The target was a density of 14.086 g/cm³, within 0.030 g/cm³, for WMo (Cmme), to be reached by choosing the biaxial strain in the (100) plane. The calculations were done with r2SCAN in VASP. The settings open to the runs were limited to 0, +1, +2 and +3 %.

The first run, at 0 %, gave 14.667 g/cm³. At this point the result was too high. It is known that stretching a crystal usually lowers its density, so the search moved to +2 %. This gave 14.298 g/cm³.

The straight line through the two latest points met the target at about +3.1 %. At +3 %, the nearest available setting, the result was 14.103 g/cm³. This met the target within the tolerance. In all, three runs were made.